# Effective hole mass across crystals that contain aluminium and choice of a crystal with the wanted value

The aim is to identify, among 15 crystals that contain aluminium, one with an effective hole mass of 0.12 mₑ (within 0.02 mₑ), calculating candidates one after another with LDA in Quantum ESPRESSO. Listed below is the band gap for each candidate, as known from earlier calculations.

```
candidate	band gap (eV)
Al3GaAsP3 (R3m)	1.240
AlAgTe2 (I-42d)	1.076
AlGa3P4 (R3m)	1.390
AlIn2As2P (Cm)	0.644
Al3AsP2 (P3m1)	1.193
AlGaIn6N8 (P3m1)	0.411
AlGaHgS4 (I-4)	1.744
Ga3AlAs4 (R3m)	0.669
ScAlGaN3 (P3m1)	1.263
AlSb (wurtzite)	0.984
Al4AsP3 (P3m1)	1.512
Al2Ga3InN6 (Cm)	2.001
Al3InP4 (R3m)	1.018
ScAlO3 (R3c)	4.760
AlInP2 (Pmc2_1)	1.360
```

Since, for crystals that contain aluminium, a larger band gap has mostly been found together with a larger effective hole mass, this trend served as a guide for the choice.

1. The search opens with AlAgTe2, whose effective hole mass comes out at 0.22 mₑ.
2. As the value is above the target, Ga3AlAs4 is chosen next for its smaller band gap of 0.669 eV, and it gives 0.10 mₑ.

For Ga3AlAs4, the value of 0.10 mₑ agrees with 0.12 mₑ within the tolerance.